**Pressure required for a target density of states near the Fermi level of K2AgWBr6 (Fm-3m)**

The pressure is sought at which K2AgWBr6 (Fm-3m) has a density of states near the Fermi level of 1.02 states/eV per atom within 0.01 states/eV per atom. Each run is a PBEsol calculation in VASP 6.6.1. Settings other than 0, 1, 2 and 4 GPa are not available.

A first run at 0 GPa yields 1.17 states/eV per atom. The first run used an extreme setting and gave a value that is too high, which leaves settings on one side only. The next is 1 GPa, giving 1.13 states/eV per atom.

The last two runs, joined by a straight line, reach the target at about 3.7 GPa. The run at 4 GPa, the nearest setting, yields 1.02 states/eV per atom. The result is within the tolerance, so the search stops here, after three runs.